### Finding the biaxial strain in the (0001) plane at which HfSnS4 (P-3m1) reaches a target maximum zone-centre phonon frequency without LO shift

Calculations with PBE+D3(BJ) in the unnamed code are used to locate the biaxial strain in the (0001) plane at which HfSnS4 (P-3m1) has a maximum zone-centre phonon frequency without LO shift of 362 cm⁻¹, within 1 cm⁻¹. Calculations are available only at -1.2, 0, +1.2 and +2.4 %.

Beginning at +2.4 %, the calculation returns 337 cm⁻¹. A value that is too low at the extreme setting of the range leaves only one direction open. The search continued with +1.2 % and obtained 345 cm⁻¹. A straight line through the previous two results crosses the target at about -1.3 %. Taking the nearest available setting, -1.2 %, yields 362 cm⁻¹. With this result inside the tolerance, the search is complete.